Search over biaxial strain in its plane for the maximum atomic spin moment of Hf2VSe6 (single layer)

Target: maximum atomic spin moment of 1.06 μB for Hf2VSe6 (single layer), within 0.01 μB. Setting to vary: biaxial strain in its plane. Calculations with WC in GPAW. Geometry came from an earlier relaxation with PBEsol, not with the method used here. We can compute at -2.4, -1.2, 0, +1.2 and +2.4 % and at no other settings.

First calculation at 0 % gives 1.14 μB. Value too high so far. Direction unknown, so tried +1.2 %. Got 1.16 μB. Last step made it worse. Reversed to -2.4 %. Value: 1.06 μB. This meets the target of 1.06 μB. Done after three runs.

Table of runs, in order:

```
strain (%)  max. spin moment of an atom (μB)
0                                       1.14
1.2                                     1.16
-2.4                                    1.06
```